## Co2Ni2RuSi10 (I4mm): biaxial strain in the (001) plane required for a target volume per atom

The volume per atom of Co2Ni2RuSi10 (I4mm) is to be brought to 13.45 Å³ (tolerance 0.01 Å³) by varying the biaxial strain in the (001) plane. Each run uses SevenNet-0 in SevenNet. Available settings for the runs: -2.25, -1.5, -0.75 and 0 %. No other values can be run.

Starting at -2.25 %, the result is 13.40 Å³. Current value: too low. Since stretching a crystal usually gives it more volume, the next setting is -1.5 %. Result: 13.45 Å³. That meets the target: at -1.5 %, 13.45 Å³, after two runs.